We search 11 crystals that contain tin for a formation energy of -2.26 eV/atom, within 0.08 eV/atom. Each candidate is calculated in turn with MACE-MPA-0+D3(BJ) in MACE.

The volume per atom of each candidate is known from earlier calculations:

```
candidate         volume per atom (Å³)
ZnSnO3 (R-3)                     11.65
CaLiSnHO4 (P2_1)                 12.57
SiGeSnN4 (Pm)                    12.52
Si2GeSnO8 (Immm)                  9.41
MgSnO3 (R-3)                     11.45
Si2GeSnO8 (Pmmm)                  9.48
SnSiO4 (Ima2)                    23.66
CaSnO3 (R-3)                     13.56
Pt2SnSe3S3 (Cm)                  21.41
Hg2GeSnAs3P (P1)                 25.70
Mg2CdSn5O8 (Pm)                  17.10
```

For crystals that contain tin, a larger volume per atom mostly goes with a higher formation energy. The choice of candidate follows this.

We start with Pt2SnSe3S3, which gives -0.43 eV/atom.

The result exceeds the target. We move to Si2GeSnO8 (Pmmm), with a smaller volume per atom of 9.48 Å³, and get -2.25 eV/atom.

This crystal is the one that was looked for.